Searching crystals that contain sulfur for a target band gap

Among 12 crystals that contain sulfur, we look for a band gap of 1.09 eV, with a tolerance of 0.09 eV. The band gap is calculated with AM05 in Elk 10.4.9, one crystal after another. The crystal structures were relaxed beforehand with r2SCAN.

Below, each candidate is shown with its mean atomic mass, which is known beforehand.

| candidate | structure | mean atomic mass (u) |
|---|---|---|
| PbS2 | I4/mcm | 90.44 |
| Zn2Hg2SeS3 | P3m1 | 88.39 |
| ZnS | zinc blende | 48.72 |
| Ag3AsS3 | R3c | 70.67 |
| BaTiSO2 | P4/mmm | 49.85 |
| HfS | NiAs type | 105.28 |
| ZnCdSeS | Pmm2 | 72.21 |
| CdPbSeS | Pmm2 | 107.66 |
| ZrMoS4 | Cmmm | 52.57 |
| Ca2MgS3 | P-3m1 | 33.44 |
| Ca2SeS | P4/mmm | 47.80 |
| ZrTiSn2S8 | C2/m | 52.75 |

The choice is guided by a trend seen in earlier results for crystals that contain sulfur: a higher mean atomic mass mostly means a smaller band gap.

The search begins with Ca2MgS3. Its calculated band gap is 2.44 eV. This is too high, so we go to a crystal with a higher mean atomic mass: Ag3AsS3, whose mean atomic mass is 70.67 u. It gives 1.05 eV. This is the crystal we were after, which ends the search after two runs.